Question: at which pressure does the density of Ti3VN4 (Pm-3m) reach 5.66 g/cm³, within 0.01 g/cm³? Answered by calculations with OFR2 in VASP 6.6.1. Restriction: the setting is limited to 0, 2.5, 5 and 10 GPa.

Run 1 (0 GPa): 5.61 g/cm³. It is known that pressure raises the density. With the value too low, the search moves to 2.5 GPa, which gives 5.66 g/cm³. The target is 5.66 g/cm³, and this result is within the tolerance. Total: two runs.